Among 14 crystals of space group P31m, we seek one with a band gap of 1.942 eV to within 0.080 eV, calculating the band gap with LDA in GPAW for one candidate at a time. The crystal structures had previously been relaxed with PBE.

The table below lists the previously known mean atomic mass of each candidate.

| candidate | mean atomic mass (u) |
|---|---|
| Al6As3P2N | 38.55 |
| Ge6Sn3Te3SeS5 | 78.55 |
| Al6As5P | 47.29 |
| Ti3Ta3Si2B | 83.71 |
| AlCoMo | 60.62 |
| ZnBe5O6 | 17.20 |
| Ta2NbSi9C12 | 35.49 |
| NaLi2Cu3Cl6 | 36.68 |
| In6As3P2N | 82.47 |
| Zn5BeO6 | 35.99 |
| MgZn5O6 | 37.27 |
| Al5GaAs3P3 | 43.53 |
| TiCoGe | 59.81 |
| Si5PbC6 | 34.97 |

Among crystals of space group P31m, previous calculations show that a higher mean atomic mass generally accompanies a smaller band gap. The selection is informed by this correlation.

We begin with TiCoGe, for which the band gap is 0.000 eV. Since the result lies below the target, the next candidate should have a lower mean atomic mass. The choice is Ta2NbSi9C12 (35.49 u), giving 0.000 eV. With the value too low, a lower mean atomic mass is sought, and ZnBe5O6 (17.20 u) is selected. It returns 4.835 eV. The last two results, joined by a straight line, point to a mean atomic mass of about 28.14 u. Among the candidates left, Si5PbC6 is nearest, with 34.97 u, and gives 1.972 eV. The result agrees with 1.942 eV within the tolerance, so this crystal is the one sought.